Finding the pressure at which Re (hcp) reaches a target lattice parameter c

The question is at which pressure the lattice parameter c of Re (hcp) reaches 4.4363 Å, within 0.0020 Å. This can be answered with calculations using EAM in LAMMPS 22 Jul 2025. The set of settings is fixed at 0, 2.5, 5 and 10 GPa, and runs outside that set are not possible.

The first calculation is at 0 GPa and yields 4.4560 Å. So far the result is too high, and because pressure usually shortens the lattice parameters, the search moves to 5 GPa. That run gives 4.4373 Å. That is within tolerance of the target, so the search stops here.